Which of the crystals of space group R3m has the wanted elastic constant C33

Question: which of 12 crystals of space group R3m has an elastic constant C33 of 371 GPa, within 10 GPa? The elastic constant C33 is calculated with PBE+D3(BJ) in CP2K 2026.2, one candidate at a time. From earlier calculations, the candidates have the following volumes per atom:

```
candidate	volume per atom (Å³)
InBSbAs	23.268
ZnSiN2	10.575
GaInSbAs	29.068
CdSnAsP	27.264
Al5As3P2	21.816
Al2PN	14.893
In2SeS	27.785
CdSnSbP	30.039
GaInS2	23.764
GaAlP2	20.305
GaInTe2	32.865
CdSnBiP	31.248
```

The choice uses a trend from earlier results for crystals of space group R3m: where the volume per atom is larger, the elastic constant C33 is mostly lower. First candidate: GaAlP2, with 169 GPa. The result is below the target. A smaller volume per atom is needed, so ZnSiN2 (10.575 Å³) comes next and gives 365 GPa. This is the crystal sought, and the search stops here after two runs.